**Which value of the biaxial strain in the (001) plane brings SrFeO2 (P4/mmm) to the wanted mean nearest-neighbour distance**

To see where the mean nearest-neighbour distance of SrFeO2 (P4/mmm) comes to 2.109 Å within 0.002 Å, I varied the biaxial strain in the (001) plane and calculated each case with PBEsol in GPAW. Any run I do has to be at one of 0, +0.8, +1.6 and +2.4 %, as no other settings are possible.

My first run, at +1.6 %, gave 2.120 Å. The last result was too high, and since stretching a crystal usually moves its atoms apart, +0.8 % was the sensible next setting. That run gave 2.108 Å. This meets the target of 2.109 Å within the tolerance, and I ended the search after two runs. Exactly 2.109 Å should be reached near +0.867 %, interpolating between the results.